The question here is which of 12 crystals that contain aluminium has a longitudinal speed of sound of 8.4 km/s, within 0.1 km/s. We calculate the longitudinal speed of sound for one candidate at a time with PBEsol in the unnamed plane-wave code. For each candidate, the volume per atom is already known from earlier calculations:

| candidate | structure | volume per atom (Å³) |
|---|---|---|
| Al3AgAs2Se2 | P-4m2 | 23.496 |
| AlHO2 | Pa-3 | 6.763 |
| NbAlO4 | P2_1 | 9.772 |
| AlP | zinc blende | 20.464 |
| Al2NiCu | P4/mmm | 12.247 |
| AlGa5As5P | P3m1 | 22.239 |
| AlGa3Bi3P | Pmm2 | 28.460 |
| ZrAl2W3C2 | P3m1 | 13.860 |
| Zr3Al3Cu2Pt | P-62m | 16.626 |
| Ta2Al5Cu | P4/mmm | 15.373 |
| LiAl3 | Cu3Au type | 16.016 |
| V12AlSn3 | Fm-3 | 14.431 |

Earlier results for crystals that contain aluminium show that those with a larger volume per atom mostly have a lower longitudinal speed of sound. We use that to pick the next candidate.

Our first calculation is for AlP. The result is 7.9 km/s. The result is below the target, so we move to a smaller volume per atom and try Zr3Al3Cu2Pt, at 16.626 Å³. It gives 5.7 km/s. For Zr3Al3Cu2Pt, the value went the wrong way despite the rule of thumb. Clearly the volume per atom does not tell the whole story, but we keep going. To bring the value up, we choose a crystal with a smaller volume per atom, namely AlHO2 (6.763 Å³). The result is 10.7 km/s. A linear estimate based on the last two results lands at a volume per atom of about 11.300 Å³. The nearest remaining candidate, Al2NiCu (12.247 Å³), gives 6.4 km/s. A linear estimate from the last two results points to a volume per atom of roughly 9.696 Å³. The closest remaining candidate is NbAlO4, at 9.772 Å³, which gives 8.4 km/s. The result falls inside the tolerance, so this crystal is the one we were after.